Which biaxial strain in the (0001) plane brings the birefringence of Si3Ge3N8 (P-6) to -0.003, within 0.001? Calculations with PBE, carried out in VASP 6.6.1, settle this. Calculations can be run only at the settings 0, +0.5, +1 and +1.5 %.

The first run, at +0.5 %, gives 0.011.

The value exceeds the target. To learn the direction, we try +1.5 %, which gives -0.003.

With this result the target is met within the tolerance. In total the search took two runs.